The question was at which biaxial strain in its plane the mean nearest-neighbour distance of VClO (single layer) reached 2.094 Å, within 0.002 Å. I answered it with calculations using PBEsol in VASP. I was limited to runs at -2.4, -1.2, 0, +1.2 and +2.4 %, so no intermediate settings were tried.

Starting at 0 %, I got 2.079 Å. The result so far was too low, and stretching a crystal usually moves its atoms apart. That pointed to +2.4 % as the next setting, which gave 2.109 Å. The last two runs, joined by a straight line, pointed to about +1.2 %. The closest setting I could use was +1.2 %, and it gave 2.094 Å. That matched the target of 2.094 Å within the tolerance, so I stopped.

Here are all the runs described above, in the order I ran them:

| strain (%) | mean nearest-neighbour distance (Å) |
|---|---|
| 0 | 2.079 |
| 2.4 | 2.109 |
| 1.2 | 2.094 |